### Which of the crystals that contain aluminium has the wanted minimum direct gap

Among 11 crystals that contain aluminium, we look for a minimum direct gap of 6.35 eV within 0.10 eV. Candidates are run one after another, with r2SCAN in VASP. The mean atomic mass of each candidate is already known:

\begin{tabular}{lr}
\hline
candidate & mean atomic mass (u) \\
\hline
Sc2AlGa3N6 (P2/m) & 34 \\
Al2In3As5 (R3m) & 77 \\
AlInO3 (R3c) & 38 \\
AlGa2InP4 (Cm) & 51 \\
Al3GaB2N6 (P3m1) & 21 \\
ScAlGaInAs4 (Pm) & 70 \\
ScAl3N4 (Pmm2) & 23 \\
LaScAl2O6 (Imm2) & 33 \\
YAlIn2N4 (Cmmm) & 50 \\
Sc2AlBiO6 (P-6m2) & 42 \\
NaAlSi2O6 (C2/c) & 20 \\
\hline
\end{tabular}

Earlier results show a trend for crystals that contain aluminium. A higher mean atomic mass usually comes with a smaller minimum direct gap. We choose candidates with this in mind.

1. We calculate AlGa2InP4 first and get 1.53 eV.
2. Below target. NaAlSi2O6 has a lower mean atomic mass, 20 u, and gives 6.36 eV.

This crystal is the one we were looking for.